At what pressure does the band gap of AlPO4 (P3_121) reach 5.746 eV, within 0.060 eV? Calculations with PBEsol in GPAW answer this. Only 0, 5, 10 and 15 GPa are open to calculation.

We start at 5 GPa and get 5.917 eV.
The value is too high. One run cannot tell the direction. We try 10 GPa next and get 6.064 eV.
A straight line through the last two results points to −0.8 GPa. The nearest setting we can use is 0 GPa. It gives 5.602 eV.
0 GPa and 5 GPa are neighbours, and the target of 5.746 eV falls between their results. Neither is close enough. The better of the two is 0 GPa, at 5.602 eV. Between them, a straight line crosses 5.746 eV at about 2.3 GPa.